Using PBEsol in VASP 6.6.1, we will search for the biaxial strain in the (10-10) plane at which the mean nearest-neighbour distance of Si5Ge7 (P3m1) comes to 2.424 Å, allowing a deviation of 0.003 Å. For this question, the allowed settings are -3, -1.5, 0, +1.5 and +3 %. A run at any other setting is not possible.

The first calculation, at -3 %, gives 2.361 Å.

So far the value is too low. Since stretching a crystal usually moves its atoms apart, the next setting should lie on the side this points to, so we try -1.5 %. It gives 2.382 Å.

A straight line through the last two runs reaches the target at about +1.5 %. The nearest available setting is +1.5 %, which gives 2.414 Å.

From the last two runs, a linear estimate puts the target at roughly +2.4 %. We take +3 %, the nearest available setting, and obtain 2.424 Å.

Since this lies within the tolerance, no further runs are needed.

For reference, here are all the runs from this walkthrough, listed in the order they were carried out.

```
strain (%)  mean nearest-neighbour distance (Å)
-3                                        2.361
-1.5                                      2.382
1.5                                       2.414
3                                         2.424
```